# Matching of a target Young's modulus within a set of crystals of space group P-43m

Among 11 crystals of space group P-43m, the one with a Young's modulus of 133 GPa, within 4 GPa, is sought. The Young's modulus is calculated for one candidate at a time with PET-OMAD-S in UPET 0.3.1. The candidates are listed below together with their mean nearest-neighbour distance, taken from earlier calculations.

```
candidate    mean nearest-neighbour distance (Å)
GaIn3P4                                   2.4437
ZrHf3Ni4Sn4                               2.6168
Ca4SiBr4                                  2.9023
Ga3InSb4                                  2.6771
NaLi7Se4                                  2.5985
Ga3InP4                                   2.3883
Cu3SbTe4                                  2.6944
Al4P3N                                    2.1207
TaCu3S4                                   2.3159
Sc3GaN4                                   2.0301
Be3HgTe4                                  2.5047
```

In earlier results for crystals of space group P-43m, the mean nearest-neighbour distance and the Young's modulus mostly change in opposite directions. This relation, limited to crystals of space group P-43m, served as a guide in the search. A first calculation is performed for GaIn3P4 and yields a Young's modulus of 83 GPa. Since the value is too low, the search moves to a smaller mean nearest-neighbour distance. For Al4P3N, with 2.1207 Å, 133 GPa is obtained. As this value lies within the tolerance of the target, the search among the crystals was concluded with this candidate.